The pressure is sought at which MnSe (NiAs type) has a density of 8.3 g/cm³ within 0.1 g/cm³. Each run is a PBEsol calculation in VASP. Settings other than 0, 4, 8 and 16 GPa are not available.

Starting at 0 GPa gives 6.4 g/cm³.

The current value is too low. It is known that pressure raises the density, so the search moves to 8 GPa and obtains 7.4 g/cm³.

A straight line through the last two runs reaches the target at about 15.2 GPa. The nearest available setting, 16 GPa, gives 8.3 g/cm³.

The result is within the tolerance, so the search stops here, after three runs.

The following table collects each run described, in chronological order.

```
pressure (GPa)  density (g/cm³)
0                           6.4
8                           7.4
16                          8.3
```